This report covers a search among 15 crystals that contain aluminium for a band gap of 2.422 eV within 0.100 eV. Each candidate is calculated separately with LAK in VASP 6.6.1. Prior to these calculations, all structures had been relaxed with PBE.

For guidance, the mean atomic mass of each candidate is known and tabulated here.

```json
[
  {"candidate": "AlGaIn2S6 (R3)", "mean atomic mass (u)": 51.87},
  {"candidate": "Al2GaP3O12 (C2)", "mean atomic mass (u)": 22.70},
  {"candidate": "TiAlMo6 (Pm-3)", "mean atomic mass (u)": 81.32},
  {"candidate": "Mn2AlSb (P2_1)", "mean atomic mass (u)": 64.65},
  {"candidate": "Sc3Al2N5 (I4/mmm)", "mean atomic mass (u)": 25.89},
  {"candidate": "Al4GaP5 (I-4m2)", "mean atomic mass (u)": 33.25},
  {"candidate": "NbAlO4 (P-4m2)", "mean atomic mass (u)": 30.65},
  {"candidate": "AlGaIn2O6 (Cm)", "mean atomic mass (u)": 42.23},
  {"candidate": "Y2Sc2AlN5 (R3m)", "mean atomic mass (u)": 36.47},
  {"candidate": "YAl2InO6 (R32)", "mean atomic mass (u)": 35.37},
  {"candidate": "ZrAl2PbSe6 (I-42m)", "mean atomic mass (u)": 82.62},
  {"candidate": "Sc2AlN3 (Immm)", "mean atomic mass (u)": 26.49},
  {"candidate": "LaAl4 (I4/mmm)", "mean atomic mass (u)": 49.37},
  {"candidate": "Al2GaInO6 (Cm)", "mean atomic mass (u)": 33.45},
  {"candidate": "Al3Sb2As (P3m1)", "mean atomic mass (u)": 66.56}
]
```

The choice of candidates follows a trend seen earlier for crystals that contain aluminium. Where the mean atomic mass is higher, the band gap is mostly smaller.

1. Starting with AlGaIn2S6, the calculated band gap is 1.758 eV.
2. Since the result is below target, AlGaIn2O6 is chosen for its lower mean atomic mass of 42.23 u. It gives 2.440 eV.

This is the crystal that was looked for, and the search ends.